Which value of the biaxial strain in the (001) plane gives Al4SbAs2P (Pmm2) the required band gap

We want the biaxial strain in the (001) plane that brings the band gap of Al4SbAs2P (Pmm2) to 0.70 eV, with a tolerance of 0.01 eV. To find it, we run calculations with PBEsol in PySCF at several settings. Only the settings 0, +1, +2 and +3 % are open to us, so we work with these.

The first run, at 0 %, gives 0.62 eV.

We began at one end of the range and got a value below the target. The search can only continue in one direction now. Trying +1 % gives 0.66 eV.

A linear estimate from the last two runs puts the target at roughly +2.0 %. The nearest setting we can use is +2 %, which gives 0.70 eV.

This meets the target of 0.70 eV within the tolerance, which took three runs in all.